Finding a crystal with a given work function among sheets that contain zirconium

Among 9 sheets that contain zirconium, I look for one whose work function is 4.911 eV within 0.020 eV. Each candidate gets its own PBE calculation in the unnamed code.

From earlier calculations I already have the mean nearest-neighbour distance for every candidate:

| candidate | mean nearest-neighbour distance (Å) |
|---|---|
| ZrTi2Se6 | 2.592 |
| ZrTiTeSe3 | 2.634 |
| ZrTeSe | 2.770 |
| ZrTiTe3Se | 2.710 |
| ZrTiTe4 | 2.822 |
| ZrHfTa2Se8 | 2.631 |
| ZrTiSe4 | 2.606 |
| ZrTaSe4 | 2.632 |
| ZrTaMo2Se8 | 2.579 |

Earlier results for sheets that contain zirconium show that those with a larger mean nearest-neighbour distance mostly have a smaller value of work function. I use this to choose the next candidate.

The search begins with ZrTeSe. Its work function is 4.856 eV. The result is below the target. Next is ZrTiTe3Se, with a smaller mean nearest-neighbour distance of 2.710 Å, which gives 4.913 eV. With this crystal the search is complete after two runs.